Search over thickness of a film with (110) faces for a set density of states near the Fermi level in Al2CoRu (Heusler)

Question: which thickness of a film with (110) faces brings the density of states near the Fermi level of Al2CoRu (Heusler) to 1.61 states/eV per atom, within 0.04 states/eV per atom? Method: PBE in CP2K 2026.2. The settings that can be computed are 4.2, 6.2, 8.3 and 10.4 Å.

The first calculation is done at 8.3 Å. It gives 0.86 states/eV per atom. The value lies below the target. A second point is needed. At 4.2 Å, the result is 1.59 states/eV per atom. This lies close enough to the target of 1.61 states/eV per atom. The search stops after two runs.